Which of 12 crystals of space group Cm has a minimum direct gap of 0.493 eV, within 0.100 eV? The candidates were calculated one at a time with PBEsol in VASP to answer this. For each candidate, the volume per atom is already known from previous calculations and is shown below.

```
candidate    volume per atom (Å³)
LaAl2Bi5O12                14.736
LaAs3O8                    12.573
Zn4Te3S                    25.639
ZnHgS2                     22.189
Li4SiGeO6                  10.223
Cd5HgSe3S3                 26.604
AlGa4InP6                  20.977
MgZn3O4                    11.856
ScGaBN3                    10.128
Al5B3N8                     8.665
YInN2                      13.428
Al2Se2S                    23.400
```

For crystals of space group Cm, previous results indicate that the minimum direct gap is mostly smaller when the volume per atom is larger, and the search made use of this. For Al5B3N8, the first candidate, the calculated minimum direct gap is 4.173 eV. The value is too high, which points to a crystal with a larger volume per atom, and Cd5HgSe3S3, whose volume per atom is 26.604 Å³, yields 0.424 eV. The value is close enough to 0.493 eV to identify this crystal as the one sought, after two runs.